**Selecting among crystals that contain antimony by their minimum direct gap**

The question addressed here is which of 11 crystals that contain antimony reaches a minimum direct gap of 2.80 eV, allowing a deviation of 0.08 eV. Candidates were calculated singly with PBEsol in GPAW. Before these calculations, all structures were relaxed with LDA. The mean atomic mass is available for all candidates and is tabulated here.

```
candidate          mean atomic mass (u)
Al3SbAsP (Imm2)                   51.43
Li3Zn2SbO6 (C2/m)                 30.78
GaSbO4 (P3_121)                   42.58
AlGa3Sb4 (Amm2)                   90.40
Al3GaSbAs3 (Cm)                   62.15
ScNbCo2Sb2 (R3m)                  83.21
B3SbAsP (Imm2)                    43.35
BiSbO4 (Cmcm)                     65.79
Ta2VSbO10 (Pm)                    49.61
LiZnSb (P6_3mc)                   64.69
Ga3SbAsP (Imm2)                   72.80
```

For crystals that contain antimony, earlier results indicate that the minimum direct gap is mostly smaller where the mean atomic mass is higher. The choice of candidates follows this tendency.

Starting with BiSbO4, the result is 2.34 eV. To raise the result, a candidate with a lower mean atomic mass is needed. Al3SbAsP, at 51.43 u, gives 1.18 eV. Against the rule of thumb, Al3SbAsP takes the result further from the target. This indicates that the mean atomic mass does not account for everything, and the search is continued. As the result falls short of the target, the search moves to a lower mean atomic mass. The next candidate, Li3Zn2SbO6 (30.78 u), yields 2.85 eV. The result falls within the tolerance, so this crystal is the one that was looked for, and the search ends after three runs.